Here is a search problem. For Si2GeN4 (Pm), at which pressure does the band gap come to 3.776 eV within 0.030 eV? The runs use PBE in GPAW. The atomic positions and cell shapes were taken from a relaxation with PBEsol. The available settings are limited to 0, 5, 10 and 15 GPa.

Our first try is at 0 GPa, and it comes out at 3.555 eV.

We began at one end of the range and got a value below the target. The search can only continue in one direction now. Trying 5 GPa gives 3.788 eV.

The result falls within the tolerance, so the search is finished after two runs.